The aim is to find the share of As replaced by P for which Ga7Sb3As4 (R3) has a density of 4.993 g/cm³, to within 0.020 g/cm³. Calculations with PBEsol, carried out in CP2K, serve this purpose. Only the settings 0, 25, 50 and 75 % are accessible to calculation.

The first run, at 0 %, gives 5.311 g/cm³. Because the initial run employed an extreme setting and its result exceeded the target, the search can continue in one direction only. The setting 50 % is taken next and yields 5.120 g/cm³. The last two runs, joined by a straight line, indicate the target at roughly 83 %. The closest setting that can be used is 75 %, where the result is 5.005 g/cm³. The value falls within the accepted tolerance, which brings the search to an end after three runs.